## Finding the pressure that gives Co2Sn3Pb (Fmm2) a target mean nearest-neighbour distance

Calculations with HISS+SOC, done in the unnamed code, are used to find the pressure at which the mean nearest-neighbour distance of Co2Sn3Pb (Fmm2) comes to 2.656 Å, within a tolerance of 0.002 Å. For reference, the available settings are 0, 2, 4, 6 and 8 GPa, and no others.

The first run, at 0 GPa, gives 2.679 Å. The value so far is too high. Since pressure usually brings the atoms closer together, the next run moves to 4 GPa, which gives 2.656 Å. The value is now close enough to 2.656 Å, and the search ends after two runs.